Which of 10 crystals that contain antimony has a minimum optical phonon frequency of 62.88 cm⁻¹, within 2.00 cm⁻¹? This is found by calculations with revPBE+D3(BJ) in CP2K 2026.2, one candidate at a time.

Earlier work provides volume per atom for each candidate, as listed in the following table.

| candidate | structure | volume per atom (Å³) |
|---|---|---|
| In2SbP | R3m | 29.9 |
| AlInSbAs | Pm | 28.1 |
| SnPbSbP | R3m | 35.6 |
| AuSbS2 | P4mm | 21.0 |
| CuAuSb2 | P-3m1 | 20.7 |
| In2SbAs | P-4m2 | 31.5 |
| Al2SbP | R-3m | 18.5 |
| Ba2SbI | P4/mmm | 43.7 |
| AlSb | wurtzite | 28.5 |
| InSb | wurtzite | 34.8 |

The choice is guided by earlier results for crystals that contain antimony. In these, a larger volume per atom mostly went with a lower minimum optical phonon frequency.

First, Ba2SbI is calculated. The result is 33.66 cm⁻¹.

Too low a value is found. Next comes InSb, whose volume per atom is smaller, at 34.8 Å³. The result is 20.71 cm⁻¹.

For InSb, the value moved the wrong way. The volume per atom is therefore not the only factor. The search goes on. Result too low. Moved to a smaller volume per atom with AuSbS2 (21.0 Å³): 62.40 cm⁻¹.

This crystal is accordingly the one looked for, and no further crystals are examined.